At which biaxial strain in its plane does the minimum direct gap of HgPbSe2 (single layer) come to 0.270 eV, within 0.008 eV? Calculations with WC in FLEUR are used to answer this. The crystal structures were relaxed with r2SCAN before these calculations. Only the following settings can be computed: -1.5, -0.75, 0 and +0.75 %.

The search begins at 0 %, which gives 0.335 eV.

The value is too high. A single run gives no direction, so a second run follows at −1.5 %, giving 0.442 eV.

A linear estimate based on the last two runs gives roughly +0.91 %. The next run uses +0.75 %, nearest to that, and yields 0.275 eV.

The value falls inside the tolerance, which ends the search.